Finding the strain along [001] under uniaxial stress that gives SrZrTiPbO6 (P4mm) a chosen band gap

We want the strain along [001] under uniaxial stress at which SrZrTiPbO6 (P4mm) has a band gap of 3.256 eV, with a tolerance of 0.005 eV. Each run is an HSE06 calculation in VASP. Before these calculations, the structures had been relaxed with PBEsol, which is a different method. Runs can be done at -3, -1.5, 0, +1.5 and +3 %, and at no other setting.

Starting at 0 %, the calculation gives 3.336 eV. The result is too high, and one point does not give a direction. A second run at -3 % gives 3.346 eV. The last step went the wrong way. The next run is on the other side, at +1.5 %. It gives 3.289 eV. A linear estimate from the last two runs puts the target near +4.1 %. We use the closest available setting, +3 %. It gives 3.256 eV. This result is within the tolerance, and the search ends after four runs.

For reference, the runs described so far are given below in the order of calculation.

```
strain (%),band gap (eV)
0,3.336
-3,3.346
1.5,3.289
3,3.256
```